**Identifying a crystal among crystals of two elements with a required volume per atom**

This brief records a search among 13 crystals of two elements for a volume per atom of 10.7 Å³ (tolerance 0.7 Å³). Each candidate is calculated in turn with VASP 6.6.1 at the TPSS level.

The table below gives the known mean atomic mass for every candidate.

| candidate | structure | mean atomic mass (u) |
|---|---|---|
| NiO | zinc blende | 37.3 |
| PdTe | WC type | 117.0 |
| SnTe | CsCl type | 123.2 |
| PbSe | rock salt | 143.1 |
| BAs | zinc blende | 42.9 |
| PtSe2 | CdI2 type | 117.7 |
| ZnS | wurtzite | 48.7 |
| PtTe | zinc blende | 161.3 |
| InSe | CsCl type | 96.9 |
| MnPt | P4/mmm | 125.0 |
| TaN | WC type | 97.5 |
| GaAs | wurtzite | 72.3 |
| PbTe | rock salt | 167.4 |

Earlier results for crystals of two elements show that those with a higher mean atomic mass mostly also have a larger volume per atom. This relation guides the choice of the next candidate.

For the first candidate, PtSe2, the volume per atom comes out as 21.8 Å³.

The last value being too high, BAs follows, with a lower mean atomic mass of 42.9 u. It returns 13.9 Å³.

Since the value exceeds the target, the next candidate has a lower mean atomic mass. This is NiO (37.3 u), which yields 11.2 Å³.

This candidate satisfies the target within the tolerance, which completes the search after three runs.